The task is to find the pressure at which the volume per atom of BaZrAl2O6 (P2_1/c) reaches 13.242 Å³, within 0.050 Å³, using PBEsol calculations in VASP. The available settings were limited to 0, 2.5, 5 and 10 GPa.

With the setting at 5 GPa, the first result is 13.088 Å³. The value so far is too low. Since pressure lowers the volume per atom, the next setting is 2.5 GPa, which gives 13.331 Å³. No available setting reaches the target of 13.242 Å³ within the tolerance. It lies between the results for the neighbouring settings 2.5 GPa and 5 GPa, but neither comes close enough. The closest is 2.5 GPa, with 13.331 Å³, and a straight line between the two results reaches 13.242 Å³ at about 3.4 GPa.